Finding a crystal with the wanted minimum direct gap among crystals that contain nitrogen

We search 14 crystals that contain nitrogen for one with a minimum direct gap of 3.47 eV, within 0.10 eV, and calculate each candidate in turn with PBEsol in FLEUR. All structures come from a prior relaxation with PBE. The known mean atomic mass of every candidate appears in the following table.

| candidate | structure | mean atomic mass (u) |
|---|---|---|
| Al5GaN6 | Cm | 24.06 |
| YAl2N3 | P-3m1 | 30.82 |
| GaAl3N4 | P3m1 | 25.84 |
| ScGa2InN4 | R3m | 44.41 |
| Sc2BiN3 | Immm | 56.82 |
| Ti2N2O | Cmc2_1 | 27.95 |
| Y2InN3 | P-3m1 | 55.78 |
| Y9Sc2InN12 | C2/m | 48.87 |
| InAlN2 | P4/nmm | 42.45 |
| Sc5Al2N7 | R-3m | 26.91 |
| Ga5InN6 | Cm | 45.62 |
| AlN | zinc blende | 20.49 |
| ScInBN3 | P-3m1 | 35.43 |
| LuAlN2 | I4_1/amd | 57.49 |

Earlier results for crystals that contain nitrogen show that those with a higher mean atomic mass mostly have a smaller minimum direct gap. We use this to guide the choice.

The first candidate is LuAlN2, and its minimum direct gap comes out as 0.98 eV.

The result is too low. Next comes GaAl3N4, whose mean atomic mass is lower at 25.84 u, and it yields 3.13 eV.

From the last two points, a straight line gave about 20.83 u for the mean atomic mass at the target. AlN, with 20.49 u, was nearest among those left and gave 3.92 eV.

A straight line through the last two results puts the target at a mean atomic mass of about 23.54 u. Of the crystals left, Al5GaN6 comes nearest, with 24.06 u. It gives 3.51 eV.

This crystal meets the target of 3.47 eV, so the search ends after four runs.